# A crystal with a chosen band gap among crystals of two elements

Which of 10 crystals of two elements has a band gap of 2.71 eV, within 0.10 eV? The band gap was calculated with HSEsol in VASP 6.6.1, one candidate at a time. Be aware that the structures were not relaxed with the same method. The relaxation was done earlier with PBEsol. We already know the mean atomic mass for all candidates, as shown below.

```
candidate    structure  mean atomic mass (u)
NiS          rock salt                 45.38
KBr          rock salt                 59.50
ReTe2             Pa-3                147.14
HgF2          fluorite                 79.53
CeTe         rock salt                133.86
InP        zinc blende                 72.90
GdZn         CsCl type                111.31
InAs          wurtzite                 94.87
Na3P          P6_3/mmc                 24.99
GeO2          P4_2/mnm                 34.88
```

Earlier results for crystals of two elements show that those with a higher mean atomic mass mostly have a smaller band gap. This guides the choice of the next candidate. A first calculation for GdZn yields a band gap of 0.00 eV. That is too low, so a crystal with a lower mean atomic mass comes next: KBr, with a mean atomic mass of 59.50 u. It gives 5.57 eV. Drawing a straight line through the two most recent results gives a mean atomic mass of roughly 86.10 u. Among those left, HgF2 (79.53 u) is nearest, and its result is 2.74 eV. So this is the crystal we were after, and no further candidates need checking.